### Si3N4 (P31c): the biaxial strain in the (11-20) plane at which a target band gap is reached

Sought is the biaxial strain in the (11-20) plane at which Si3N4 (P31c) has a band gap of 4.568 eV (within 0.005 eV). Calculations with PBEsol in VASP are used for this. Runs may be carried out at -1, -0.5, 0, +0.5 and +1 %, and at no other settings.

A first run at 0 % gives 4.543 eV.

This is too low, and with one run it is not yet known which way to go. A second run is made at +1 %, giving 4.571 eV. Since the tolerance is satisfied, the search stops at this point, after two runs.